# Which thickness of a film with (010) faces gives Ca2ZrSnS6 (P2_1/c) the surface energy we want

This search looks for the thickness of a film with (010) faces that gives Ca2ZrSnS6 (P2_1/c) a surface energy of 0.79 J/m², within 0.01 J/m². All runs use PBEsol in SIESTA 5.4.2. Only a fixed set of settings is available for runs, namely 3.5, 7, 10.5 and 14 Å.

The first result, at 14 Å, is 0.61 J/m². The first run already used the setting at one end of the range, and the result came out too low. That leaves only the settings on one side, so the next run uses 10.5 Å, which gives 0.62 J/m².

Going further in the same direction, the run at 7 Å gives 0.63 J/m². We are closer but not yet there, so the next run goes further, to 3.5 Å. It gives 0.79 J/m². This falls inside the tolerance, so the search is finished.

Every run from the steps above, in order:

| thickness (Å) | surface energy (J/m²) |
|---|---|
| 14 | 0.61 |
| 10.5 | 0.62 |
| 7 | 0.63 |
| 3.5 | 0.79 |